Here the question is which of 10 crystals of space group P2/m reaches a formation energy of -1.1049 eV/atom, give or take 0.0400 eV/atom. The formation energy is computed for one candidate at a time, with LDA in CP2K.

The volume per atom of each candidate is known from earlier calculations and is listed in the table below.

| candidate | volume per atom (Å³) |
|---|---|
| Sn3SeS2 | 24.0 |
| YScGaInN4 | 11.7 |
| Mg4ZnCdO6 | 9.9 |
| Sb2TeSeS | 26.4 |
| Al3Ni2Ag | 12.8 |
| Pb3SeS2 | 25.4 |
| Bi4Te4SeS | 30.7 |
| InSbTe3 | 30.4 |
| Sb4Te4SeS | 29.0 |
| Ge3SeS2 | 19.4 |

Among crystals of space group P2/m, a larger volume per atom has mostly gone with a higher formation energy in earlier results. This guides which candidate to try next.

We start with Bi4Te4SeS, which gives -0.2777 eV/atom. The value is too high. Ge3SeS2, whose volume per atom is smaller at 19.4 Å³, comes next and gives -0.2911 eV/atom. The result is too high. Going to a smaller volume per atom leads us to Mg4ZnCdO6 (volume per atom 9.9 Å³), with a result of -2.3112 eV/atom. The result is too low. Going to a larger volume per atom leads us to Al3Ni2Ag (volume per atom 12.8 Å³), with a result of -0.3906 eV/atom. From a straight line through the two most recent results, the target corresponds to a volume per atom of about 11.7 Å³. The closest remaining crystal is YScGaInN4 (11.7 Å³), with a result of -1.1248 eV/atom. This crystal therefore meets the target of -1.1049 eV/atom, and the search is complete.